### Worked example: finding the biaxial strain in the (0001) plane at which HfW3S8 (P-6m2) reaches a chosen mean nearest-neighbour distance

Here is a search problem. For HfW3S8 (P-6m2), at which biaxial strain in the (0001) plane does the mean nearest-neighbour distance come to 2.4388 Å within 0.0010 Å? The runs use GFN1-xTB in tblite 0.8.0. Only the settings -3, -2, -1 and 0 % are open to us, so we work with these.

At −3 %, the first calculation gives 2.4240 Å.

The current value is too low, and stretching a crystal usually moves its atoms apart. Both together point to −1 % as the next setting. Running it gives 2.4383 Å.

The run at −1 % gives 2.4383 Å, which meets the target of 2.4388 Å. In all, the search needed two runs.